Here the task is to find which biaxial strain in the (001) plane gives Ba2YNbO6 (Fm-3m) a density of 6.041 g/cm³, within 0.010 g/cm³, and PET-MAD-S 1.6 calculations in UPET do the work. Keep in mind, though, that runs are possible at -0.75, 0, +0.75 and +1.5 % and nowhere in between.

Beginning at +0.75 %, the result is 5.998 g/cm³.

What we have so far is too low. Physics helps here: stretching a crystal usually lowers its density. Following that, the next setting is 0 %, and it gives 6.067 g/cm³. So 0 % and +0.75 % sit next to each other in the list of settings, and the target, 6.041 g/cm³, falls between their results, yet neither is close enough. The best we can do is 0 %, which gives 6.067 g/cm³. Drawing a straight line between the two results, the target would be reached at about +0.28 %.